In this exercise we look for the biaxial strain in the (001) plane at which SiO2 (rutile) has a minimum optical phonon frequency of 225.0 cm⁻¹, within 0.4 cm⁻¹. The calculations are done with PBEsol in VASP 6.6.1. We are restricted to the settings 0, +0.8, +1.6 and +2.4 %, and no other runs can be performed.

We begin at 0 % and obtain 216.7 cm⁻¹. With the first setting taken from one end of the range, the value it gives is too low, and so the search can only continue in one direction. Moving on to +1.6 %, we obtain 223.0 cm⁻¹.

If the last two results are joined by a straight line, the target falls at about +2.11 %. We calculate at +2.4 %, the available setting nearest to it, and get 225.2 cm⁻¹. Since this is close enough to the target of 225.0 cm⁻¹, no further runs are needed.